## Finding the pressure that gives TaGaNi3Cu3 (Pmmm) a target density

Here we search for the pressure that brings the density of TaGaNi3Cu3 (Pmmm) to 10.86 g/cm³ within 0.03 g/cm³, using PBEsol in VASP 6.6.1. Our choice is restricted to 0, 4, 8 and 12 GPa, because these are the only settings at which a run can be done.

The first run, at 0 GPa, gives 10.63 g/cm³.
The value so far is too low. Since pressure raises the density, the next run uses 4 GPa, which gives 10.85 g/cm³.
That is within the tolerance, and the search ends here.